I search 12 crystals that contain lithium for a minimum direct gap of 2.280 eV ± 0.100 eV, calculating one candidate after another with r2SCAN+D4 in the unnamed code.

Earlier calculations supply the following formation energies for the candidates.

\begin{tabular}{lrr}
\hline
candidate & structure & formation energy (eV/atom) \\
\hline
LiAlS2 & P6\_3/mmc & -1.2778 \\
RbLiIBr & R3m & -1.7861 \\
RbLiBrF & R3m & -2.3042 \\
LiBiO2 & P4mm & -1.5588 \\
RbLiBrCl & R3m & -2.0025 \\
LiH3CO3 & Pna2\_1 & -1.3095 \\
LiH3Se3C & Pna2\_1 & -0.0742 \\
Li3SI & R3 & -1.4848 \\
LiBeN & P2\_1/c & -1.0312 \\
LiH3CS3 & Pna2\_1 & -0.2957 \\
LiAlO2 & R-3m & -3.0124 \\
BaLi2Si4 & Ima2 & -0.2385 \\
\hline
\end{tabular}

Earlier results for crystals that contain lithium show that those with a higher formation energy mostly have a smaller minimum direct gap. I use this to guide the choice.

My first run is for RbLiBrCl. The minimum direct gap is 4.990 eV.

Above the target, so the next candidate should have a higher formation energy. LiBeN, at -1.0312 eV/atom, gives 3.470 eV.

The linear estimate from the last two runs is a formation energy near -0.2708 eV/atom. The closest remaining candidate is LiH3CS3, at -0.2957 eV/atom. It gives 2.801 eV.

The result is above the target. Next is LiH3Se3C, whose formation energy is higher at -0.0742 eV/atom. It gives 2.266 eV.

This is the crystal I was looking for, so the search ends here.